Which biaxial strain in the (110) plane gives InF3 (ReO3 type) the band gap we want?

Using PBE in VASP 6.6.1, I look for the biaxial strain in the (110) plane at which the band gap of InF3 (ReO3 type) equals 3.71 eV, within 0.01 eV. You can choose among -3, -2, -1 and 0 %, since these are the settings at which runs can be done.

I start at 0 % and get 3.58 eV. Too low on the first run, at a setting that cannot be pushed further: so the remaining candidates all lie on one side. The next run uses -2 % and gives 3.68 eV.

A straight line through the last two runs reaches the target at about -2.6 %. The nearest setting available is -3 %, and it gives 3.71 eV. That is within the tolerance, which ends the search.